# How to set the biaxial strain in the (110) plane so that CaC2 (I4/mmm) reaches a chosen mean nearest-neighbour distance

We want the biaxial strain in the (110) plane at which CaC2 (I4/mmm) has a mean nearest-neighbour distance of 1.696 Å, give or take 0.002 Å. The runs below use PBEsol in SIESTA 5.4.2. For this one, runs can be done at -3.6, -2.4, -1.2 and 0 % and nowhere in between.

A first calculation at -3.6 % comes out at 1.668 Å. The value so far is too low. Since stretching a crystal usually moves its atoms apart, the next setting to try is -1.2 %, and that gives 1.695 Å. That meets the target within the tolerance, and the search ends here.